At what biaxial strain in the (010) plane does the maximum zone-centre phonon frequency without LO shift of TiSi (Cmmm) reach 322 cm⁻¹, within 2 cm⁻¹? Calculations with RPBE in VASP answer this. Runs are possible only at 0, +1.5, +3 and +4.5 %.

The first setting tried is 0 %. It yields 344 cm⁻¹.

The result is too high, and the first run sat at the edge of the range. So only one direction is left. Running +3 % gives 321 cm⁻¹.

Close enough to the target of 322 cm⁻¹. The search ends after two runs.

An interpolation between runs puts exactly 322 cm⁻¹ at about +2.87 %.